Out of 12 crystals of four elements, we look for one with an elastic constant C11 of 201.2 GPa, within 10.0 GPa, and compute the elastic constant C11 one candidate at a time with MACE-MPA-0 in MACE.

Earlier calculations tell us the formation energy of all the candidates. Let us write them down.

| candidate | structure | formation energy (eV/atom) |
|---|---|---|
| Co6SiGeSn | P-6 | -0.0709 |
| Ba2ScTaO6 | P4/mmm | -3.2746 |
| Mg2HfSiO6 | R3 | -3.0461 |
| Al3Ga2InAs6 | P31m | -0.3924 |
| HfTa6SiC4 | P-6m2 | -0.5212 |
| MgZnPb2Sb4 | I-4 | 0.0343 |
| SrCaNb2O6 | P4/mmm | -2.8589 |
| CaAlCdSi2 | P3m1 | -0.1499 |
| ZrTa2SiC2 | P-3m1 | -0.5836 |
| Sr2HfSiO6 | Fm-3m | -3.2659 |
| Y2Pt2SbAs | R3m | -1.1447 |
| ZnCuGe2O6 | R3 | -1.4115 |

For crystals of four elements, earlier results tell us something useful: when the formation energy is higher, the elastic constant C11 is mostly lower. So we let the formation energy steer the search.

We start with HfTa6SiC4, and its elastic constant C11 comes out at 407.4 GPa. The result is above the target, so we go for a higher formation energy. With Co6SiGeSn, at -0.0709 eV/atom, we get 203.8 GPa. This crystal fits 201.2 GPa, and the search ends here after two runs.